## Volume per atom of Cd2SeS (P3m1) versus biaxial strain in the (11-20) plane: search for a target value

We search for the biaxial strain in the (11-20) plane that brings the volume per atom of Cd2SeS (P3m1) to 26.6 Å³, within 0.1 Å³, using Stillinger-Weber calculations in LAMMPS. Only the settings 0, +0.75, +1.5 and +2.25 % are accessible to the calculations.

Starting at 0 %, the result is 26.2 Å³. The current value is too low, and stretching a crystal usually gives it more volume. The search therefore moves to +1.5 %, which yields 26.8 Å³. The last two runs, joined by a straight line, point to about +1.00 %. The nearest setting, +0.75 %, gives 26.5 Å³. This satisfies the target within tolerance, and the search ends.